For NbWSiC (R3m), the aim is a volume per atom of 13.41 Å³, within 0.02 Å³. The question is what biaxial strain in the (0001) plane gets there, and PBEsol calculations in VASP 6.6.1 answer it. Here the choice is restricted: a run can be set up at 0, +1.2, +2.4 and +3.6 %, but nowhere else.

The first run, at +1.2 %, gives 13.51 Å³. It is well established that stretching a crystal usually gives it more volume. Given that the current value is too high, 0 % is the natural next choice, and it yields 13.40 Å³. With that, the target of 13.41 Å³ is met within the tolerance after two runs.